## Adjusting pressure to reach a target mean nearest-neighbour distance in InCd2Ag4Pd (R-3m)

Calculations at the PET-OMat-S level in UPET 0.3.1 are used here to find at which pressure the mean nearest-neighbour distance of InCd2Ag4Pd (R-3m) equals 2.8307 Å, within 0.0030 Å. We can run the calculations at 0, 1.5, 3, 4.5 and 6 GPa, and at no other settings.

A first run at 0 GPa comes out at 2.8602 Å. The value so far is too high. Because pressure usually brings the atoms closer together, the next run uses 3 GPa, which gives 2.8317 Å. That is close enough to 2.8307 Å, and the search stops after two runs.